# Looking through crystals that contain gallium for a given maximum zone-centre phonon frequency without LO shift

Among 14 crystals that contain gallium, one is sought whose maximum zone-centre phonon frequency without LO shift is 756 cm⁻¹ within 20 cm⁻¹. Calculations with SevenNet-0 in SevenNet are run on one candidate after another.

Here is the bulk modulus of each candidate, from earlier calculations.

| candidate | bulk modulus (GPa) |
|---|---|
| Ga2In2SbP3 (Pm) | 51 |
| Zn2Al3GaO8 (R-3m) | 182 |
| Sc2AlGaO6 (P-6m2) | 182 |
| Ga2FePt (P4/mmm) | 113 |
| YGaIn2O6 (R3) | 146 |
| Ga5InSb3As3 (Cm) | 44 |
| GaIn2BiSe6 (R3) | 48 |
| GaCuSn2O6 (R3) | 143 |
| Al2Ga3Sb4As (Cm) | 46 |
| MnGaFeAs (P2_1) | 99 |
| Sc2GaInSe6 (R3) | 61 |
| AlGa3InSb5 (Imm2) | 41 |
| Al4GaB3Sb8 (Cm) | 57 |
| Al4GaN5 (C2/m) | 263 |

We can use a trend seen before in crystals that contain gallium: a higher bulk modulus mostly comes with a higher maximum zone-centre phonon frequency without LO shift. It points to the next candidate.

1. We start with Sc2GaInSe6 and get 217 cm⁻¹.
2. The value falls short, so we pick Al4GaN5, with a higher bulk modulus of 263 GPa. Its result is 745 cm⁻¹.

That fits the target of 756 cm⁻¹. The crystal is found after two runs.